Screening crystals of three elements for a given effective electron mass

Among 10 crystals of three elements, I looked for one with an effective electron mass of 0.816 mₑ (within 0.050 mₑ), calculating candidates one by one with r2SCAN in VASP 6.6.1. For each candidate, the band gap from earlier calculations is as follows.

| candidate | structure | band gap (eV) |
|---|---|---|
| Al5P4N | Imm2 | 0.89 |
| La2Si2O7 | C2/m | 5.11 |
| Ag2SnBr6 | Fm-3m | 1.13 |
| AlIn4Sb5 | I-4m2 | 0.36 |
| AlIn4Sb5 | R3m | 0.32 |
| TiPdGe | half-Heusler | 0.75 |
| SnSiO4 | F-43m | 3.79 |
| Hf2Sb2O7 | Fd-3m | 2.57 |
| HfTiO4 | C2/m | 3.66 |
| ZnSnO3 | I4/mcm | 1.12 |

Earlier results for crystals of three elements show that those with a larger band gap mostly also have a larger effective electron mass, and this is used to guide the choice of candidates.

The first candidate is Ag2SnBr6, with a calculated effective electron mass of 0.479 mₑ. That is too low, so the next candidate should have a larger band gap: Hf2Sb2O7, at 2.57 eV. It gave 0.492 mₑ. The value is too low. Moving to a larger band gap, the next candidate was HfTiO4, with 3.66 eV, and it gave 3.214 mₑ. After three runs, the search has not found a suitable crystal. The results and the guiding rule place the wanted band gap between 2.57 eV and 3.66 eV, yet no candidate left to try lies in that interval. The nearest value came from Hf2Sb2O7, with 0.492 mₑ.